### Which of the crystals that contain tantalum has the wanted elastic constant C11

This part records a search among 13 crystals that contain tantalum for an elastic constant C11 of 389.3 GPa, within 10.0 GPa. Each candidate was calculated on its own with PET-OMat-S in UPET.

From earlier calculations I already have the mean nearest-neighbour distance of every candidate. They are listed here:

| candidate | mean nearest-neighbour distance (Å) |
|---|---|
| ScTaPd6 (P4/mmm) | 2.781 |
| TaSiC2 (P-6m2) | 2.026 |
| Ta2MnFe (P4/mmm) | 2.649 |
| Ti2Ta2NiIr5 (P4mm) | 2.667 |
| Ta2W3CN4 (P-6m2) | 2.192 |
| Ta3Co7W3 (R3m) | 2.509 |
| TaAlCoRu (P4mm) | 2.615 |
| Ta2NbP3 (P-3m1) | 2.527 |
| TaW4N5 (P-6m2) | 2.206 |
| HfTa3C4 (P4/mmm) | 2.243 |
| ScTaMnCo (P4mm) | 2.640 |
| Ta3Nb2 (I4/mmm) | 2.872 |
| Ta3Mn3Al2 (R3m) | 2.580 |

Earlier results show that, among crystals that contain tantalum, a larger mean nearest-neighbour distance mostly goes with a lower elastic constant C11. This guided which candidate I tried next.

The first candidate was Ta3Nb2. Its elastic constant C11 came out as 226.9 GPa.

The result was below the target, so the next run was Ta3Mn3Al2, with its smaller mean nearest-neighbour distance of 2.580 Å. It gave 248.5 GPa.

That is too low, so I moved to a crystal with a smaller mean nearest-neighbour distance: HfTa3C4, at 2.243 Å. It gave 529.2 GPa.

Following a straight line through the last two results leads to a mean nearest-neighbour distance of about 2.411 Å. I ran Ta3Co7W3, the nearest remaining candidate at 2.509 Å, and obtained 393.2 GPa.

This crystal is the one I was looking for, so the search ends here.